Which of 13 crystals that contain beryllium has a minimum direct gap of 3.84 eV, within 0.10 eV? To answer this, the minimum direct gap is computed for each candidate in turn, with GLLB-SC in GPAW. These calculations used structures relaxed in advance with PBEsol. For each candidate, the mean atomic mass is known in advance. The values are:

| candidate | structure | mean atomic mass (u) |
|---|---|---|
| BeTe | wurtzite | 68.31 |
| Zn2Be2Te2SeS | P3m1 | 64.38 |
| Zn2Be2SeS3 | P3m1 | 40.49 |
| ZnBeTe2 | P3m1 | 82.40 |
| Be3CdF8 | C2/m | 24.29 |
| Be2Cd4Te5Se | Pmm2 | 98.72 |
| BeCd3Se2S2 | P3m1 | 71.04 |
| ZnBeSe2 | P3m1 | 58.08 |
| K4BeP2 | R-3m | 32.48 |
| BeCdTeSe | P3m1 | 82.00 |
| ZnBeS2 | P3m1 | 34.63 |
| BeTe | zinc blende | 68.31 |
| ZnBeTeSe | P3m1 | 70.24 |

Previous results for crystals that contain beryllium show mean atomic mass and minimum direct gap varying in opposite directions in most cases, those with a higher mean atomic mass having a smaller minimum direct gap. This was used to direct the search.

The first calculation, for ZnBeS2, yields a minimum direct gap of 5.10 eV.

The result lies above the target, so Zn2Be2SeS3, whose mean atomic mass is higher at 40.49 u, is calculated next. It yields 3.87 eV.

This crystal is therefore the one sought.